**Finding a target minimum direct gap among crystals that contain gallium**

This search goes through 12 crystals that contain gallium to find one with a minimum direct gap of 3.9 eV within 0.1 eV. Candidates are calculated one by one using PBEsol in the unnamed plane-wave code. Earlier calculations give the mean nearest-neighbour distance for each of the candidates, as listed below.

| candidate | mean nearest-neighbour distance (Å) |
|---|---|
| LiMg6GaO8 (P4/mmm) | 2.02 |
| Be2GaCuS4 (I-42m) | 2.16 |
| GaIn4As2P3 (Imm2) | 2.53 |
| NbGa2SbO8 (Cm) | 1.90 |
| AlGa3In2As6 (Cm) | 2.48 |
| Al5Ga2Sb2As5 (R3m) | 2.49 |
| GaAl3As4 (R3m) | 2.45 |
| Al4GaP5 (I-4) | 2.36 |
| ScAl2GaO6 (R3) | 1.91 |
| GaCu2BSe4 (I-4) | 2.20 |
| ScGaN2O8 (P-4) | 1.46 |
| ZnGa2SnN4 (I-42m) | 1.98 |

We can use a trend from earlier results here. For crystals that contain gallium, those with a larger mean nearest-neighbour distance mostly have a smaller minimum direct gap.

1. The first candidate is GaIn4As2P3, and its minimum direct gap comes out as 0.2 eV.
2. To bring the result up, we choose NbGa2SbO8, whose mean nearest-neighbour distance of 1.90 Å is smaller. Its result is 2.6 eV.
3. The last two results give a linear estimate of about 1.56 Å for the mean nearest-neighbour distance. Of the crystals still left, ScGaN2O8 is closest at 1.46 Å. Its result is 3.9 eV.

Its value is close enough to 3.9 eV, which makes it the crystal we wanted. The search took three runs.